Setting the band gap of K2BrCl (P4/mmm) by adjusting the pressure

I ask at which pressure the band gap of K2BrCl (P4/mmm) reaches 7.459 eV, within 0.020 eV, and answer this with G0W0@PBE calculations in ABINIT 10.8.3. Before these calculations, I relaxed the crystal structures with a different method, PBE. The settings available to me were 0, 1.5, 3 and 4.5 GPa, and I have no results in between.

I start at 0 GPa and obtain 7.260 eV.

My first result, obtained at one limit of the settings, was below the target. With only one direction left to explore, I ran 3 GPa next and obtained 7.596 eV.

Following a straight line through the last two runs, the target should lie near 1.8 GPa. The nearest available setting, 1.5 GPa, gives 7.449 eV.

This matches the target of 7.459 eV within the tolerance, so I stopped the search after three runs.